**Locating the pressure at which TiNb4N5 (C2/m) reached the desired volume per atom**

In this section, the pressure was sought at which the volume per atom of TiNb4N5 (C2/m) reached 10.54 Å³ to within 0.02 Å³. The runs were made with r2SCAN in VASP 6.6.1. No settings other than 0, 3, 6 and 12 GPa could be used for the runs.

A first run was made at 12 GPa. It gave 10.15 Å³. The value obtained so far was too low. Since pressure lowers the volume per atom, the next run used 6 GPa, which gave 10.33 Å³.

By a linear estimate through the last two points, the target lay at about -1.0 GPa. At 0 GPa, the nearest setting that could be used, the result was 10.53 Å³. The run at 0 GPa, with 10.53 Å³, met the target. In all, three runs had been made.